The question is which of 14 crystals of three elements has a bulk modulus equal to 106.8 GPa to within 6.0 GPa. Candidates are calculated one after another with PBEsol, using the unnamed code. Values of mean nearest-neighbour distance for all candidates are available from earlier calculations and are given in the table.

```
candidate  structure  mean nearest-neighbour distance (Å)
In4Bi3As       P-43m                                2.770
TiIn3C3     P6_3/mmc                                2.251
TiAl4Cu       I4/mmm                                2.621
Al3AsN2        I-4m2                                2.019
Al4Sb3As       Pm-3m                                2.797
LiSbSe2     I4_1/amd                                2.805
Al3Ni2Rh      P4/mmm                                2.501
Al4AsP3          R3m                                2.377
LuWO4           Cmmm                                1.988
Ti3TaSi4        Pmm2                                2.648
Pb2SeS        P4/mmm                                3.002
Ti3MoSi4        Pmm2                                2.604
B4AsP3           R3m                                1.963
In4Sb3P        P-43m                                2.682
```

Earlier results for crystals of three elements show that those with a larger mean nearest-neighbour distance mostly have a lower bulk modulus. This guides the choice of candidates.

The first candidate is Al3AsN2. Its bulk modulus is 135.1 GPa.

Since the value exceeds the target, the search moves to a larger mean nearest-neighbour distance. TiIn3C3, at 2.251 Å, gives 108.6 GPa.

This crystal is the one sought, and the search ends.